The biaxial strain in its plane is sought at which HfBrN (single layer) has a minimum direct gap of 1.74 eV, within 0.01 eV, using calculations with PBEsol in GPAW. Runs could be performed at 0, +1, +2 and +3 % and at no other settings.

Starting at 0 %, the result is 2.01 eV. The first run, at the extreme end of the available settings, gives a value above the target, so only the settings on one side remain. The next is +1 %, which gives 1.92 eV. A linear estimate from the last two runs puts the target near +3.0 %. The closest setting available is +3 %, which gives 1.75 eV. With this value inside the tolerance, no further runs are needed.